### Adjusting thickness of a film with (110) faces to reach a target band gap for CdTe (zinc blende)

Using GPAW 26.7.0 with GLLB-SC, we determined which thickness of a film with (110) faces brings the band gap of CdTe (zinc blende) to 2.04 eV, allowing a deviation of 0.03 eV. The crystal structures had previously been relaxed with PBE. Runs are available at 7, 9.3, 11.7 and 14 Å and at no other settings.

The first run, at 9.3 Å, gives 2.39 eV.

This is too high, and since a single run does not indicate which direction to take, a second run was performed at 11.7 Å. It gives 2.17 eV.

This moves towards the target but does not reach it. Continuing in the same direction to 14 Å yields 2.03 eV.

As this falls within the tolerance, the search stops, having taken three runs in total.

For completeness, the calculations are collected in the following table in chronological order.

```
thickness (Å)  band gap (eV)
9.3                     2.39
11.7                    2.17
14                      2.03
```